Adjustment of biaxial strain in the (0001) plane to reach the required band gap of KBiTe2 (R-3m)

The objective was a band gap of 1.36 eV (tolerance 0.01 eV) for KBiTe2 (R-3m), adjusted through the biaxial strain in the (0001) plane. Runs were done in the unnamed plane-wave code with r2SCAN. The calculations could be set up at -0.8, 0, +0.8 and +1.6 % and at no other settings.

The starting point was 0 %. The result was 1.42 eV.

This was too high. With only one run, the direction was not yet known, so a second run was made at +0.8 %. It gave 1.36 eV.

The result met the target of 1.36 eV within the tolerance, so no further runs were made.